To find the strain along [001] under uniaxial stress at which RbGeI2Br (Cm) has a density of 4.083 g/cm³, within 0.006 g/cm³, a series of PBEsol calculations was run in GPAW 26.7.0. Runs can be performed at 0, +1.2, +2.4 and +3.6 %, and at no settings in between.

A first calculation at 0 % returns 4.210 g/cm³. At this point the result is too high. It is known that stretching a crystal usually lowers its density. This points the search toward +1.2 %, where the value is 4.173 g/cm³. A linear estimate from the last two results places the target near +4.1 %, so the next run is at +3.6 %, the closest available setting. It yields 4.087 g/cm³. This meets the target of 4.083 g/cm³ within the tolerance, so the search stops after three runs.

Each run mentioned above appears in the table that follows, in the order in which it was performed.

| strain (%) | density (g/cm³) |
|---|---|
| 0 | 4.210 |
| 1.2 | 4.173 |
| 3.6 | 4.087 |